Ti2Rh (I4/mmm): control of the lattice parameter a by variation of the share of Ti replaced by Nb

Calculations with PET-OMAD-S, performed in UPET 0.3.1, are used to find the share of Ti replaced by Nb that brings the lattice parameter a of Ti2Rh (I4/mmm) to 3.0569 Å within 0.0009 Å. The settings accessible to the calculations are restricted to 0, 2.78, 5.56 and 10 %.

The initial run is performed at 2.78 % and gives 3.0594 Å.

The result exceeds the target. The direction of change cannot be inferred from one run alone, so a second run is made at 5.56 %. It gives 3.0642 Å.

The result moved away from the target, and the search is continued in the opposite direction at 0 %, where 3.0549 Å is obtained.

The target of 3.0569 Å lies between the results for 0 % and 2.78 %, which are neighbouring settings, but neither result is within the tolerance. The closest is 0 %, with 3.0549 Å. Linear interpolation between the two results reaches the target at about 1.2 %.

The runs are summarized below in chronological order.

```
share replaced (%)   a (Å)
2.78                3.0594
5.56                3.0642
0                   3.0549
```